Among 12 crystals that contain rubidium, which one comes to a band gap of 2.49 eV, within 0.20 eV? To find out, r2SCAN+D3(BJ) calculations are run in VASP 6.6.1, one crystal at a time.

We already have the mean atomic mass for all candidates, as listed here.

| candidate | structure | mean atomic mass (u) |
|---|---|---|
| RbN3 | P4/mmm | 31.87 |
| RbAg2PS4 | I-42m | 57.55 |
| Rb2CdCl2F2 | P4/mmm | 56.03 |
| RbAu5 | P6/mmm | 178.39 |
| RbMg2AsSe | I-4m2 | 57.59 |
| RbCdCl3 | cubic perovskite | 60.85 |
| Rb2KAu3Sb2 | R-3m | 130.56 |
| RbHg2AsSe | I-4m2 | 128.11 |
| RbKSeBr3Cl3 | R3m | 61.07 |
| RbPbCl3 | cubic perovskite | 79.80 |
| RbSnCl3 | cubic perovskite | 62.11 |
| Rb3KSe2Br6Cl6 | R3m | 63.64 |

Earlier results for crystals that contain rubidium show that those with a higher mean atomic mass mostly have a smaller band gap. This guides the choice of the next candidate.

We start with RbN3. Its band gap comes out as 4.24 eV.

That is above the target, so the next candidate has a higher mean atomic mass: Rb3KSe2Br6Cl6, at 63.64 u. It gives 2.26 eV.

A straight line through the last two results puts the target at a mean atomic mass of about 59.95 u. Of the crystals left, RbCdCl3 comes nearest, at 60.85 u, and gives 2.54 eV.

The calculation for RbCdCl3 gives 2.54 eV, which meets the target. This took three runs.